Which of 14 crystals that contain germanium has a minimum direct gap of 1.9 eV, to within 0.1 eV? We calculate the minimum direct gap one candidate at a time with PBEsol in GPAW 26.7.0.

Here are the volumes per atom of the candidates, from calculations done before.

| candidate | structure | volume per atom (Å³) |
|---|---|---|
| SiGe | Ama2 | 21.442 |
| Cs2Ge2BrCl5 | Cmmm | 29.144 |
| BaGeO3 | P6_3mc | 14.180 |
| Si9Ge | I-4 | 20.376 |
| Zn4SiGeO8 | P3m1 | 10.934 |
| Si3Ge5 | P-43m | 21.806 |
| ZrSi2GeO8 | C2/m | 9.464 |
| HfGe3O8 | Immm | 10.319 |
| ZnCu2GeSe2S2 | Pmn2_1 | 19.821 |
| ZnGeCS | Pmm2 | 15.460 |
| MgGeN2 | R-3m | 9.472 |
| Hf2GeSnO8 | Cmmm | 11.680 |
| Ge3SnS4 | Cm | 20.260 |
| Ag2HgGeS4 | I-4 | 22.582 |

For crystals that contain germanium, earlier results suggest that as the volume per atom rises, the minimum direct gap tends to fall. That helps in choosing which candidate to try. Our first choice is Ge3SnS4, with a result of 0.8 eV. That falls short. A crystal with a smaller volume per atom is next, namely ZnGeCS at 15.460 Å³, giving 0.8 eV. Since the value is too low, we move to ZrSi2GeO8, which has a smaller volume per atom (9.464 Å³). The result is 3.0 eV. A straight line through the last two results puts the target at a volume per atom of about 12.462 Å³. Of the crystals left, Hf2GeSnO8 comes nearest, at 11.680 Å³, and gives 1.9 eV. The search ends here, since this crystal is the one sought.